### Effect of biaxial strain in the (001) plane on the volume per atom of LaYSc2O6 (Cm)

The question is which biaxial strain in the (001) plane brings the volume per atom of LaYSc2O6 (Cm) to 12.80 Å³, within 0.02 Å³. It is answered with LDA in VASP. Values are available at -1, 0, +1 and +2 %. Other settings have no entries.

At +2 %, the first run gives 12.86 Å³.

The current value is too high. The next setting is +1 %, because stretching a crystal usually gives it more volume. The result is 12.76 Å³. No setting meets the target. +1 % and +2 % are neighbours, and the target of 12.80 Å³ lies between their results. Neither result is within the tolerance. The closest is +1 %, with 12.76 Å³. A straight line between the two results reaches 12.80 Å³ at about +1.4 %.